**Worked example: tuning the volume per atom of Te (Pm-3m) through the share of Te replaced by Se**

For Te (Pm-3m), we look for the share of Te replaced by Se at which the volume per atom comes to 29.7 Å³, allowing a deviation of 0.7 Å³. Each run uses PBEsol in Quantum ESPRESSO. Calculations are available only at the following settings: 0, 37.5, 62.5, 87.5 and 100 %.

At 62.5 %, the first result is 25.1 Å³.

Because the result is too low and one run gives no direction, we add a run at 100 %, which yields 21.6 Å³.

Fitting a straight line to the last two results puts the target at roughly 13 %. Running at 0 %, the nearest setting, gives 31.2 Å³.

The target lies between the results at 0 % and 62.5 %, so we try 37.5 %, which lies between them. It gives 27.5 Å³.

Both neighbours, 0 % and 37.5 %, miss the target of 29.7 Å³, although it lies between their results. The nearer is 0 %, with 31.2 Å³. By linear interpolation, the target would be met at about 15 %.